Search over share of Te replaced by Se for a chosen volume per atom of CdTe (zinc blende)

For CdTe (zinc blende), the share of Te replaced by Se giving a volume per atom of 33.617 Å³, to within 0.300 Å³, was sought through a series of calculations with PBE in SIESTA 5.4.2. The runs were restricted to the following settings: 0, 25, 50, 75 and 100 %.

The search began at 25 %, where the calculation gave 35.083 Å³. The value lay above the target. Since a single run gave no direction, a second was made at 50 %, giving 33.434 Å³. The result lay within the tolerance around the target of 33.617 Å³, so no further run was made. Interpolating between the runs, exactly 33.617 Å³ would have been reached at about 47.2 %.